Target: a mean nearest-neighbour distance of 2.1279 Å, within 0.0300 Å, among 11 crystals that contain manganese. Candidates are computed one by one using PBE in VASP 6.6.1.

The known mean atomic mass of each candidate:

```json
[
  {"candidate": "MnZn2Cd3O6", "structure": "Cm", "mean atomic mass (u)": 52},
  {"candidate": "Mn2Ni3O5", "structure": "R-3m", "mean atomic mass (u)": 37},
  {"candidate": "CaMnFeP2", "structure": "I-4m2", "mean atomic mass (u)": 43},
  {"candidate": "Mn3AsC", "structure": "Pm-3m", "mean atomic mass (u)": 50},
  {"candidate": "Mn3CoTe4", "structure": "P-3m1", "mean atomic mass (u)": 92},
  {"candidate": "MnCrSO", "structure": "Pm", "mean atomic mass (u)": 39},
  {"candidate": "Sr2MnCrO6", "structure": "P4/mmm", "mean atomic mass (u)": 38},
  {"candidate": "MnMo3", "structure": "R-3m", "mean atomic mass (u)": 86},
  {"candidate": "Mn3Al", "structure": "Fm-3m", "mean atomic mass (u)": 48},
  {"candidate": "LaMnCo", "structure": "Imma", "mean atomic mass (u)": 84},
  {"candidate": "Mn2CoNi", "structure": "Pmm2", "mean atomic mass (u)": 57}
]
```

Following earlier results for crystals that contain manganese, in which a higher mean atomic mass mostly came with a larger mean nearest-neighbour distance, the choice is made accordingly.

Starting with Mn3Al, the mean nearest-neighbour distance comes out as 2.4732 Å. Since the value is too high, we pick Mn2Ni3O5 with its lower mean atomic mass (37 u) and obtain 2.1143 Å. The target, 2.1279 Å, is met within tolerance, so the search ends with this crystal after two runs.